I want the biaxial strain in the (001) plane that brings the Fermi velocity of Hf2Au (I4/mmm) to 4.4 ×10⁵ m/s, within 0.1 ×10⁵ m/s, and I find it through PBE calculations in GPAW. Runs are possible at 0, +1.5, +3 and +4.5 %, and at no settings outside this list.

The first run, at 0 %, gives 4.9 ×10⁵ m/s.

Because the first run, at the end of the range, gave a value that was too high, I could only move in one direction. I chose +1.5 % and obtained 4.4 ×10⁵ m/s.

The value is within the tolerance, which completes the search in two runs.